# Finding the strain along [010] under uniaxial stress at which Sc3Zn2Ga3CdO12 (Cm) reaches a target minimum direct gap

At which strain along [010] under uniaxial stress does the minimum direct gap of Sc3Zn2Ga3CdO12 (Cm) come to 2.126 eV, within 0.006 eV? This was determined from PBEsol calculations in VASP 6.6.1. Within this study, runs can be made at -3, -2, -1 and 0 % and at no other setting.

At -3 %, the initial calculation yields 2.085 eV.

-1 % was tried next, because the first run, made at the end of the range of settings, gave a value that was too low and left candidates on one side only. It gave 2.142 eV.

A straight line through the last two runs reaches the target at about -1.6 %. The nearest available setting, -2 %, gives 2.114 eV.

The search ended without a match. Although the target of 2.126 eV falls between the results for -2 % and -1 %, which are adjacent settings, both lie outside the tolerance. Of the two, -2 % comes closest (2.114 eV). A straight line between them reaches the target at roughly -1.6 %.